### Adjustment of pressure to meet a density specification for B8AsPN6 (Pmm2)

The task is to locate the pressure at which B8AsPN6 (Pmm2) reaches a density of 2.701 g/cm³, with a tolerance of 0.010 g/cm³. Calculations were done with PBE+D3(BJ) in VASP. Only the following settings can be checked: 0, 1.5, 3 and 4.5 GPa.

A first calculation at 1.5 GPa returns 2.817 g/cm³. At this stage the value is too high. Given that pressure raises the density, 0 GPa is the setting to try. It returns 2.700 g/cm³. This lies within tolerance of the target of 2.701 g/cm³, and the search ends after two runs. For reference, interpolation gives about 0.01 GPa as the setting for exactly 2.701 g/cm³.